# Determination of the biaxial strain in the (0001) plane yielding a specified band gap for CsMgCl3 (P6_3/mmc)

A band gap of 5.169 eV, within 0.009 eV, was sought for CsMgCl3 (P6_3/mmc) by varying the biaxial strain in the (0001) plane. All runs were performed with PBE in VASP. The settings available for the runs are limited to -3.6, -2.4, -1.2 and 0 %.

The calculation at 0 %, the first of the series, gave 5.111 eV. Since the first run, at the outermost setting, gave too low a value, only one direction was left open. Accordingly, -1.2 % was examined next, and 5.175 eV was obtained. The value agrees with the target of 5.169 eV within the tolerance, and the search was therefore stopped after two runs. Exactly 5.169 eV would be obtained at about -1.09 %, according to interpolation between the runs.